Selecting among crystals that contain germanium by phonon-limited resistivity at 300 K

Goal: a phonon-limited resistivity at 300 K of 9 μΩ cm, within 1 μΩ cm, among 11 crystals that contain germanium. Candidates are run singly with r2SCAN in the unnamed code. The candidates and their Drude plasma energies, from earlier calculations:

```
candidate,structure,Drude plasma energy (eV)
Pt2SiGe,P4mm,4.703
TaWSi2Ge2,Amm2,4.452
TiNbSi3Ge,C2,4.227
WMoSi2Ge2,Amm2,2.344
BaIn2AuGe,I4mm,4.337
TaWSi2Ge2,Cmmm,4.456
CaAg2Ge2,I4/mmm,5.393
SrPdGe3,I4mm,5.246
CaCu2Ge2,I4/mmm,6.003
Pt2Ge,I4/mmm,7.126
Ru2SiGe,P4/mmm,5.882
```

For crystals that contain germanium, earlier results link a higher Drude plasma energy to a lower phonon-limited resistivity at 300 K in most cases. This trend guides which candidate comes next.

TaWSi2Ge2 (Amm2) is calculated first and gives 14 μΩ cm. The result is above target. Next is SrPdGe3, with a higher Drude plasma energy of 5.246 eV, giving 21 μΩ cm. The rule of thumb fails for SrPdGe3: its result is further from the target. Factors besides Drude plasma energy play a part. Pt2Ge follows, chosen for its higher Drude plasma energy of 7.126 eV. Result: 6 μΩ cm. The value is too low. CaCu2Ge2, whose Drude plasma energy is lower at 6.003 eV, gives 10 μΩ cm. The result lies within the tolerance, so the search stops at this crystal.